At what biaxial strain in the (0001) plane does TiPBr (P-6m2) reach a strain normal to the plane of -0.5 %, within 0.1 %? I worked it out with r2SCAN+rVV10 calculations in VASP 6.6.1. My runs are limited to -1.5, -0.75, +0.75 and +1.5 %, with nothing in between.

At -1.5 % the first calculation gives 0.6 %.

At this point the value is too high. Since a crystal that is stretched in a plane usually gets thinner across it, I moved to +0.75 %, which gave -0.2 %.

A straight line through the last two runs reaches the target at about +1.59 %. The nearest setting I can use is +1.5 %, which gives -0.5 %.

This is close enough to -0.5 %, so no further runs were needed.